Which of 12 films that contain arsenic has an electron affinity of 4.623 eV, within 0.050 eV? The electron affinity is calculated for one candidate at a time with PBE in Quantum ESPRESSO 7.5.

Before the search starts, the band gap of the candidates is already available from earlier calculations. The values are collected here.

```
candidate,crystal structure,film,band gap (eV)
Al3GaAs3P(010),Cm,8.0 Å,1.184
Ga4InSb2As3(010),Imm2,4.3 Å,0.537
AlIn4As3P2(11-20),R3m,6.4 Å,0.632
GaIn2As3(11-20),P3m1,4.3 Å,1.500
Ga2InAsP2(100),Imm2,6.1 Å,0.527
AlGa2As3(010),Imm2,6.1 Å,0.376
Ga4As3P(11-20),R3m,4.0 Å,1.620
Al2GaAsP2(11-20),P3m1,5.9 Å,0.456
GaInAsN(11-20),P3m1,5.6 Å,0.227
Ga6AsP5(100),C2,5.9 Å,0.412
In3As2P(11-20),P3m1,8.6 Å,0.924
Al3Ga2As2P3(11-20),R3m,7.9 Å,1.249
```

Earlier results for films that contain arsenic show that those with a larger band gap mostly have a smaller electron affinity. This guides the choice of the next candidate.

The first candidate is Ga6AsP5(100), with an electron affinity of 4.870 eV. The value is too high. We move to a larger band gap and take Ga4InSb2As3(010) (0.537 eV), which gives 4.057 eV. Assuming a linear relation through the last two results, the target corresponds to a band gap of about 0.450 eV. The remaining candidate closest to this is Al2GaAsP2(11-20), with a band gap of 0.456 eV, and it yields 4.994 eV. The value is too high, so the search turns to a larger band gap: Ga2InAsP2(100), at 0.527 eV, gives 4.625 eV. That is within the tolerance, so this is the crystal the search was meant to find.